Calculations with PBE in Quantum ESPRESSO are used to find the thickness of a film with (010) faces at which the mean nearest-neighbour distance of Ta2AsP (Imm2) is 2.461 Å, within 0.004 Å. Within the present scheme, calculations are possible exclusively at 3.4, 5.1, 6.8 and 8.5 Å.

A first calculation at 8.5 Å gives 2.534 Å.

The search began at an extreme of the available settings. The value obtained there was too high, which leaves only settings on one side. Of these, 5.1 Å is taken next and gives 2.503 Å.

Since the last step moved towards the target without reaching it, the setting is advanced further, to 3.4 Å, where the value is 2.462 Å.

With 2.462 Å at 3.4 Å, the target of 2.461 Å is met, after three runs.

The runs described above are listed below in the order in which they were performed.

| thickness (Å) | mean nearest-neighbour distance (Å) |
|---|---|
| 8.5 | 2.534 |
| 5.1 | 2.503 |
| 3.4 | 2.462 |